Goal: a minimum direct gap of 0.437 eV ± 0.100 eV among 10 crystals of four elements. Candidates are calculated one by one (LDA, SIESTA 5.4.2). Each candidate's mean atomic mass is known beforehand and given below.

```
candidate    structure  mean atomic mass (u)
BaZnSO            Cmcm                  62.7
Li2WGeO6           R-3                  36.6
Sr2YTaF12         C222                  42.1
Bi3SbTe3S3         R3m                 122.8
YSc2Ga2N5          R3m                  38.8
Ca3Ga2Cl2O5     I4/mmm                  34.2
ZrHfPb2O6          R3m                  78.0
Ba3SrTa2O9       P-3m1                  67.0
AlGa2AsP2         P3m1                  50.5
W4TeSe5S2         P3m1                 110.2
```

The choice is guided by earlier results for crystals of four elements: a higher mean atomic mass mostly means a smaller minimum direct gap. For YSc2Ga2N5, tried first, the minimum direct gap comes out at 1.329 eV. Too high. Next is BaZnSO, whose mean atomic mass is higher (62.7 u). Result: 2.488 eV. BaZnSO moves away from the target, so mean atomic mass is not the only factor. Continuing. To come down, the search turns to a higher mean atomic mass: W4TeSe5S2 (mean atomic mass 110.2 u) yields 0.595 eV. By a straight line through the last two results, the target lies at a mean atomic mass of about 114.2 u, so Bi3SbTe3S3 (122.8 u) is next: 0.447 eV. The result meets 0.437 eV within the tolerance, and this crystal is the one looked for.